The target is a transverse strain of 0.3 % for SiGeN2O (Cm), within 0.1 %. The setting to vary is the strain along [010] under uniaxial stress. Each run uses PBE in GPAW. We can run the calculation at -3, -1.5, +1.5 and +3 % only.

At +3 %, the first run gives -0.7 %. The current value is too low. Physics tells us that a crystal that is stretched in one direction usually shrinks across it. This points to -1.5 %, which gives 0.3 %. This is within the tolerance. The search ends.